Search among crystals that contain lithium for a target volume per atom

Among 11 crystals that contain lithium, which one has a volume per atom of 8.141 Å³, within 0.600 Å³? PBEsol calculations in VASP are run for one candidate at a time.

The mean atomic mass is known for all candidates and is given here.

| candidate | mean atomic mass (u) |
|---|---|
| Cs2LiGaCl6 (R-3m) | 55.5 |
| Li2ZnGe (F-43m) | 38.0 |
| LiFePO4 (Pnma) | 22.5 |
| BaLi4N2 (I4_1/amd) | 27.6 |
| LiAuSn (P6_3/mmc) | 107.5 |
| Li2TaNbSe6 (R-3) | 76.2 |
| LiGaTe2 (I-42d) | 83.0 |
| LiAlO2 (R3m) | 16.5 |
| Li9PN2 (R-3m) | 10.1 |
| NaLiB2C2 (P-3m1) | 12.6 |
| LiMg4As3 (P-6m2) | 41.1 |

The choice follows a trend seen in earlier results for crystals that contain lithium. There, a higher mean atomic mass mostly means a larger volume per atom. Starting with LiFePO4 gives a volume per atom of 10.199 Å³. This is too high. The next candidate is NaLiB2C2, whose mean atomic mass is lower, at 12.6 u. It gives 8.476 Å³. This is the one that was looked for, with the target of 8.141 Å³ met.